The goal is to find, among 9 crystals of three elements, a crystal whose effective electron mass is 0.260 mₑ to within 0.020 mₑ. The effective electron mass was computed with r2SCAN in VASP, candidate by candidate. Before these calculations, the structures had been relaxed with PBE, which is another method.

From earlier calculations we already know the minimum direct gap of every candidate:

```
candidate  structure  minimum direct gap (eV)
Al8AsP7          R3m                     2.61
Ge2SnS3           Cm                     1.28
LaH3O3        P6_3/m                     4.17
Mg2In2O5        C2/m                     2.32
SnSiO4         F-43m                     3.49
Na6BrCl5        Cmmm                     5.59
LiIO4         I4_1/a                     2.81
Al4P3N         P-43m                     0.97
ZrHfO4          R-3m                     4.09
```

Earlier results for crystals of three elements show that a larger minimum direct gap mostly goes with a larger effective electron mass, so that's a useful guide for picking the next candidate. The first calculation is for Ge2SnS3. It gives 0.544 mₑ. That's too high, so next is a crystal with a smaller minimum direct gap: Al4P3N, at 0.97 eV. It gives 0.261 mₑ. This one meets the target of 0.260 mₑ, so the search ends here after two runs.